Search over biaxial strain in the (11-20) plane for a chosen bulk modulus of GeSiC2 (R3m)

The aim is to find the biaxial strain in the (11-20) plane that brings the bulk modulus of GeSiC2 (R3m) to 191.73 GPa, with a tolerance of 3.00 GPa. Runs were done with PBEsol in Quantum ESPRESSO. Calculations can be carried out at -3.6, -2.4, -1.2 and 0 % only.

The initial run was done at 0 % and yields 182.13 GPa.

A result that is too low at the edge of the range leaves only one direction open. Accordingly, -2.4 % was chosen next, giving 216.26 GPa.

From a straight line through the two most recent results, the target should be met near -0.7 %. The run was made at -1.2 %, the nearest possible setting, giving 199.09 GPa.

No available setting reaches the target of 191.73 GPa within tolerance. It is bracketed by the neighbouring settings -1.2 % and 0 %, of which -1.2 % is closer, with 199.09 GPa. From a straight line between the two results, the target would be met at about -0.7 %.

All runs described above are listed below in the order in which they were carried out.

| strain (%) | bulk modulus (GPa) |
|---|---|
| 0 | 182.13 |
| -2.4 | 216.26 |
| -1.2 | 199.09 |